The goal is a volume per atom of 9.75 Å³, within 0.02 Å³, for Ga2O3 (R-3c), and the setting we vary is the biaxial strain in the (0001) plane. All runs use PBEsol in VASP. Runs are only possible at the following settings: -1.6, -0.8, 0, +0.8 and +1.6 %.

At +1.6 %, the first calculation yields 9.93 Å³. Our current value is too high. Physics points the way here: stretching a crystal usually gives it more volume. Following that, we moved to +0.8 % and obtained 9.83 Å³. From a straight line through the previous two points, the target should lie at roughly +0.16 %. Running at the nearest setting, 0 %, gives 9.74 Å³. This lies within the tolerance of the target, so the search ends here, after three runs.